We look for the pressure that brings the basal-plane Drude plasma energy of MoSi2 (I4/mmm) to 2.368 eV, allowing a tolerance of 0.008 eV. The calculations use PBEsol in VASP 6.6.1. Since calculations could be done at 0, 3, 6 and 12 GPa only, the question must be answered among these values.

At 0 GPa, the starting point, the result is 2.212 eV.
Too low at the outermost setting: the remaining candidates all lie on one side. Moving to 6 GPa, we obtain 2.299 eV.
Drawing a straight line through the last two results, we expect the target near 10.8 GPa. We therefore run at 12 GPa, the closest available setting, and obtain 2.371 eV.
The result is therefore acceptable and no further runs are needed.